Which of 12 crystals of space group R3m has an effective electron mass of 0.11 mₑ, within 0.01 mₑ? We answer this by calculating the effective electron mass with r2SCAN in VASP, one candidate after the other.

Earlier calculations have already provided the minimum direct gap of these candidates. They are listed here.

| candidate | minimum direct gap (eV) |
|---|---|
| Cd5Te3Se2 | 0.662 |
| YGe3H3O6 | 2.539 |
| Zn4CdSe2S3 | 1.782 |
| GaBN2 | 3.757 |
| Al3B2As3P2 | 0.787 |
| AlGa4P4N | 0.613 |
| Cd3PbSe4 | 1.455 |
| AlIn4P5 | 1.390 |
| AlIn4As3P2 | 0.609 |
| LuGaO3 | 1.878 |
| ZnS | 2.748 |
| ZnHg2PbTe4 | 0.498 |

Among crystals of space group R3m, a larger minimum direct gap has mostly gone with a larger effective electron mass in earlier results, and the search uses this to choose the next candidate.

First up is Zn4CdSe2S3, with a result of 0.16 mₑ. Since the value is too high, we pick Cd3PbSe4, whose minimum direct gap is smaller at 1.455 eV. The calculation gives 0.24 mₑ. Here the rule of thumb fails: the result for Cd3PbSe4 lies further from the target. The minimum direct gap is only part of the picture, and the search continues. Since the value is too high, we pick Al3B2As3P2, whose minimum direct gap is smaller at 0.787 eV. The calculation gives 0.27 mₑ. With Al3B2As3P2, the value moved away from the target instead of toward it. The minimum direct gap alone does not decide the outcome, and we continue. Since the value is too high, we pick ZnHg2PbTe4, whose minimum direct gap is smaller at 0.498 eV. The calculation gives 0.11 mₑ. This is the crystal the search was looking for.